Matching a desired formation energy across crystals of four elements

Which of 9 crystals of four elements has a formation energy of -1.974 eV/atom, within 0.090 eV/atom? The formation energy is determined for one candidate at a time with the unnamed plane-wave code using r2SCAN.

Earlier calculations provide the volume per atom for every candidate, as summarised below.

\begin{tabular}{lrr}
\hline
candidate & structure & volume per atom (Å³) \\
\hline
HfTiPb2N4 & Pmc2\_1 & 16.99 \\
In4SbP2N & Cm & 24.69 \\
HfSiSn2O8 & Cmmm & 11.04 \\
La2LuAl3O9 & P-3m1 & 10.50 \\
GaIn2SbAs2 & P3m1 & 28.70 \\
Al2Ga4Sb3P3 & P3m1 & 24.63 \\
TaWCN & Pmm2 & 10.61 \\
Ba2TlRuO6 & Fm-3m & 14.49 \\
Hf2TiTaSi4 & Pmm2 & 16.28 \\
\hline
\end{tabular}

For crystals of four elements, earlier results show that the volume per atom and the formation energy mostly rise together, with a larger volume per atom usually coinciding with a higher formation energy, and the search made use of this. Beginning with HfSiSn2O8, one obtains a formation energy of -2.496 eV/atom. As the result falls short of the target, the search turns to a crystal with a larger volume per atom, namely Ba2TlRuO6 (14.49 Å³), and obtains -1.912 eV/atom. As this result meets the target within the tolerance, this crystal is the one being looked for, and the search was complete after two runs.